# Setting the biaxial strain in the (001) plane for a target volume per atom in ZrHfO4 (P-4m2)

We look for the biaxial strain in the (001) plane that gives ZrHfO4 (P-4m2) a volume per atom of 11.523 Å³, within 0.020 Å³, using PBE calculations in CP2K 2026.2. The available runs cover 0, +0.5, +1 and +1.5 % and nothing in between.

We start at +1.5 % and obtain 11.568 Å³. It is known that stretching a crystal usually gives it more volume. With the current value too high, the search moves to +0.5 % and obtains 11.381 Å³. Between +0.5 % and +1.5 % the value should pass the target, so +1 % is the next choice. The result is 11.474 Å³. None of the settings works. The target of 11.523 Å³ lies between the values from +1 % and +1.5 %, adjacent settings that both fall outside the tolerance. Of these, +1.5 % is closer, with 11.568 Å³. Interpolating linearly, the target corresponds to about +1.26 %.